## Adjusting strain along [11-20] under uniaxial stress to reach a target transverse strain in Zn2Cd3S5 (R3m)

This search looks for the strain along [11-20] under uniaxial stress that brings the transverse strain of Zn2Cd3S5 (R3m) to 0.6 % within 0.1 %. All runs use PET-OMat-S in UPET 0.3.1. Runs are possible only at the following settings: -2, -1, +1 and +2 %.

The search begins at +2 %, which gives −0.6 %. Our value at this stage is too low, and a crystal that is stretched in one direction usually shrinks across it. The next setting is therefore −1 %, with a result of 0.3 %. Using a straight line through the two latest results gives about −2.0 %, and the run at −2 %, the nearest setting, gives 0.6 %. That is close enough to 0.6 %, and the search stops after three runs.